The target is a volume per atom of 31.240 Å³ for MgAg2GeS4 (Ama2), with a tolerance of 0.500 Å³. We vary the share of S replaced by Te and calculate each setting with PBEsol in VASP 6.6.1. Only the settings 0, 25, 62.5, 87.5 and 100 % can be computed, and the search is restricted to these values.

We start at 25 % and obtain 23.421 Å³. The value is below the target. With only one point we cannot tell the direction, so we try 62.5 % next and get 27.216 Å³. Still short of the target, though the direction is right. A run at 100 % gives 31.076 Å³. That is close enough to the target of 31.240 Å³, and the search stops after three runs.